### A target effective hole mass among crystals of space group Cm that contain oxygen

Among 11 crystals of space group Cm that contain oxygen, the aim is one with an effective hole mass of 1.0 mₑ, give or take 0.1 mₑ. The effective hole mass is calculated with r2SCAN in the unnamed plane-wave code for one candidate after another. The structures themselves come from an earlier relaxation with PBE. As a starting point, here is the band gap of each candidate from earlier calculations.

| candidate | band gap (eV) |
|---|---|
| MgSnBi2O6 | 3.17 |
| Mg2Al3InO8 | 3.52 |
| ZrHfSiGeO8 | 4.26 |
| Na4SiGeS5O | 2.64 |
| MgZnO2 | 2.37 |
| ZnCdGe2O4 | 1.25 |
| Na4SiGeO6 | 3.83 |
| MgZn3O4 | 1.68 |
| Na4SiGeS4O2 | 3.06 |
| ZrHfGe2O8 | 4.00 |
| Lu2TaPO8 | 3.34 |

Previous results offer a hint for crystals of space group Cm that contain oxygen: where the band gap is larger, the effective hole mass is mostly larger too. A calculation for ZrHfGe2O8 opens the search and yields 3.4 mₑ. Since the value is above the target, MgZnO2 follows, its band gap of 2.37 eV being smaller. It returns 1.0 mₑ. That matches the target of 1.0 mₑ, so this crystal is the one sought.